Here the goal is a volume per atom of 18.5 Å³ for NaAlSi (P4/nmm), to within 0.1 Å³, by adjusting the pressure. I did the calculations with PBEsol in VASP 6.6.1. For this I'm restricted to runs at 0, 2, 4 and 6 GPa.

First I tried 0 GPa. That gives 20.5 Å³.

At this point the value is too high. Since pressure lowers the volume per atom, I moved to 4 GPa, which gave 18.9 Å³.

The change was in the right direction, just too small, so the next run was at 6 GPa, which gives 18.3 Å³.

Neither 4 GPa nor 6 GPa is within the tolerance, although 18.5 Å³ lies between their results and there is no setting in between. 6 GPa is the closest, giving 18.3 Å³. Linear interpolation gives about 5.3 GPa for the target.

To sum up, here is each run in the sequence I carried them out:

| pressure (GPa) | volume per atom (Å³) |
|---|---|
| 0 | 20.5 |
| 4 | 18.9 |
| 6 | 18.3 |